Target: a density of 11.126 g/cm³, within 0.300 g/cm³, among 13 crystals that contain manganese. Candidates were calculated one by one with PBEsol in VASP. The mean atomic mass is already known for each candidate:

| candidate | mean atomic mass (u) |
|---|---|
| Mn2AlAgO4 (I-42m) | 39 |
| Ca3MnO4 (Pm-3m) | 30 |
| MnAl (CsCl type) | 41 |
| MnFe4 (I4/mmm) | 56 |
| MnRuAs (P-62m) | 77 |
| Mn3SnC (Pm-3m) | 59 |
| MnNi3PdPt3 (P4mm) | 115 |
| Li2V3MnO8 (R3m) | 25 |
| Ba2MnCrO6 (P4/mmm) | 48 |
| MnZn2Au (P4/mmm) | 96 |
| EuMn2P2 (P-3m1) | 65 |
| MnCoS (P4_2/mmc) | 49 |
| MnMoS3 (P2_1/m) | 49 |

The choice is guided by earlier results for crystals that contain manganese: in these, a higher mean atomic mass usually comes with a higher density.

Starting with Ca3MnO4, we obtain 3.876 g/cm³.

The result is below the target, so we moved to MnZn2Au, whose mean atomic mass is higher at 96 u. It gives 11.278 g/cm³.

That identifies the crystal sought, and no further candidates are needed.